This search looked among 12 crystals that contain silicon for one with a formation energy of -2.473 eV/atom, within 0.100 eV/atom. Candidates were calculated one after another using SevenNet-l3i5 in SevenNet. The mean nearest-neighbour distance of each candidate was known from earlier calculations and is listed below.

\begin{tabular}{lr}
\hline
candidate & mean nearest-neighbour distance (Å) \\
\hline
Si2GeSnO8 (Cmm2) & 1.8277 \\
W3Si2Ge4 (Fmm2) & 2.6664 \\
SiGe2 (Pmn2\_1) & 2.4294 \\
Si3Sn7 (R3m) & 2.6695 \\
ScIn3Si4O14 (C2) & 1.7306 \\
CaSiB12 (P4/mmm) & 1.8578 \\
Si9Ge (I-4m2) & 2.3746 \\
HfTi2SiO8 (Pmmm) & 1.9230 \\
Ti2Co2MoSi3 (Cmcm) & 2.3519 \\
CoRu2Si6 (P-3m1) & 2.3592 \\
SiO2 (Ama2) & 1.6240 \\
ZrSiC2 (P3m1) & 1.9969 \\
\hline
\end{tabular}

Among crystals that contain silicon, a larger mean nearest-neighbour distance mostly went with a higher formation energy in earlier results, and the search made use of this.

The first candidate was Ti2Co2MoSi3, with a formation energy of -0.772 eV/atom.

This was too high, so a crystal with a smaller mean nearest-neighbour distance came next: CaSiB12, with a mean nearest-neighbour distance of 1.8578 Å. It gave 0.021 eV/atom.

Contrary to the rule of thumb, CaSiB12 took the value further from the target. The mean nearest-neighbour distance alone did not decide the outcome, and the search went on. Since the value was too high, SiO2 was calculated next, as its mean nearest-neighbour distance of 1.6240 Å was smaller. The result was -2.801 eV/atom.

A straight line through the last two results put the target at a mean nearest-neighbour distance of about 1.6512 Å. Of the crystals left, ScIn3Si4O14 came nearest (1.7306 Å), and it gave -2.473 eV/atom.

With this, the crystal matching -2.473 eV/atom had been found, after four runs.